# Which pressure gives SiGe (zinc blende) the maximum zone-centre phonon frequency without LO shift I wanted

The question is at which pressure the maximum zone-centre phonon frequency without LO shift of SiGe (zinc blende) reaches 411.2 cm⁻¹, within 1.0 cm⁻¹. I answered it with PET-OMAD-S calculations in UPET. I can only run the calculations at 0, 1.5, 3, 4.5 and 6 GPa, so the answer has to come from one of those settings.

I started at 0 GPa and got 402.7 cm⁻¹. A run at one limit of the range gave a value that is too low. The search can only move inward from there. Next comes 1.5 GPa, with a result of 410.7 cm⁻¹. That is within the tolerance, so I stopped there.